We search for the biaxial strain in the (001) plane that brings the density of TiH (P4_2/mmc) to 4.090 g/cm³ within 0.010 g/cm³, using PBEsol in VASP. We can run calculations only at -2.4, -1.2, 0, +1.2 and +2.4 %.

At +1.2 %, the first run yields 4.143 g/cm³. The current result is too high, and stretching a crystal usually lowers its density. The search therefore tries +2.4 % next and obtains 4.093 g/cm³. This lies within the tolerance around the target of 4.090 g/cm³, so the search stops after two runs.